Selecting from crystals that contain germanium by minimum optical phonon frequency

PET-OMat-S calculations in UPET, one candidate at a time, are used to find which of 8 crystals that contain germanium has a minimum optical phonon frequency of 96.82 cm⁻¹ to within 2.00 cm⁻¹. The table lists the bulk modulus of each candidate, taken from earlier calculations.

| candidate | structure | bulk modulus (GPa) |
|---|---|---|
| ZrNiGe2 | P4/nmm | 115 |
| Cd7Ge | P4/mmm | 43 |
| Si7GeC8 | P3m1 | 205 |
| SiGe2SnO8 | Cmm2 | 205 |
| Ti4NiPt3Ge4 | R3m | 148 |
| SrZnPdGe2 | I-4m2 | 65 |
| CoRuSi2Ge2 | R-3m | 142 |
| Ta2NbSi3Ge3 | C2 | 165 |

For crystals that contain germanium, earlier results link bulk modulus and minimum optical phonon frequency: where the bulk modulus is higher, the minimum optical phonon frequency is mostly higher as well. This sets the order of the search. The search starts at SrZnPdGe2, which gives a minimum optical phonon frequency of 45.39 cm⁻¹. Below target. Next is Ti4NiPt3Ge4, with a higher bulk modulus of 148 GPa: 53.23 cm⁻¹. Too low, so a crystal with a higher bulk modulus is next: Si7GeC8 (bulk modulus 205 GPa). It gives 95.46 cm⁻¹. This crystal meets the target within the tolerance. The search stops here.